Using PET-OMAD-S in UPET, I vary the biaxial strain in the (010) plane until the strain normal to the plane of CrAg6GeS8 (Pm) is −1.669 % to within 0.300 %. For this, I am restricted to runs at -2, -1, +1 and +2 %.

Run 1 at −1 %: 1.320 %. Result is too high. From physics, a crystal that is stretched in a plane usually gets thinner across it. Next I ran +2 %, and it gave −2.963 %. The last two runs, joined by a straight line, point to about +1.1 %. The closest I can take is +1 %, which gives −1.519 %. This is within tolerance, so the search ends after three runs.

The table below collects the runs from this entry in the order I ran them.

```
strain (%)  normal strain (%)
−1                      1.320
2                      −2.963
1                      −1.519
```